**Locating a prescribed maximum zone-centre phonon frequency without LO shift within a set of crystals of space group I2_12_12_1**

The search covers 14 crystals of space group I2_12_12_1. The target is a maximum zone-centre phonon frequency without LO shift of 196 cm⁻¹ with a tolerance of 10 cm⁻¹, and each candidate is calculated singly with PET-OMat-S in UPET. The table below lists the mean nearest-neighbour distance for each candidate. These values come from earlier calculations.

| candidate | mean nearest-neighbour distance (Å) |
|---|---|
| MgSnSbP | 2.65 |
| InAgAsCl | 2.59 |
| GeSn2Pb | 2.79 |
| GaCuAsCl | 2.41 |
| AlGaAsN | 2.09 |
| AlAgTeS | 2.47 |
| ZnSnTeC | 2.31 |
| MgSnAsP | 2.58 |
| InCuPI | 2.46 |
| MgSnBiP | 2.66 |
| InAuTeS | 2.60 |
| GaSbAsN | 2.22 |
| AlCuTeS | 2.40 |
| InCuTeS | 2.47 |

Among crystals of space group I2_12_12_1, a larger mean nearest-neighbour distance mostly goes with a smaller value of the maximum zone-centre phonon frequency without LO shift, according to earlier results. The search uses this relation.

1. AlGaAsN is calculated first. The result is 598 cm⁻¹.
2. Too high a value calls for a larger mean nearest-neighbour distance. The candidate MgSnBiP, with 2.66 Å, is calculated next and gives 323 cm⁻¹.
3. The result is above the target. Moving to a larger mean nearest-neighbour distance leads to GeSn2Pb, whose mean nearest-neighbour distance is 2.79 Å. The calculation gives 191 cm⁻¹.

This is the crystal that was looked for. No further candidate needs to be examined.